The density of TiWO5 (Pmn2_1) was calculated with the unnamed plane-wave code at the r2SCAN level for several values of the pressure, until a value of 5.615 g/cm³ was reached within 0.020 g/cm³. Only the settings 0, 5, 10 and 15 GPa could be sampled in the calculations.

At 5 GPa, a value of 5.798 g/cm³ was obtained.
The value obtained so far was too high. Since pressure raises the density, the search moved to 0 GPa, which gave 5.619 g/cm³.
This is within the tolerance, and the search was therefore ended.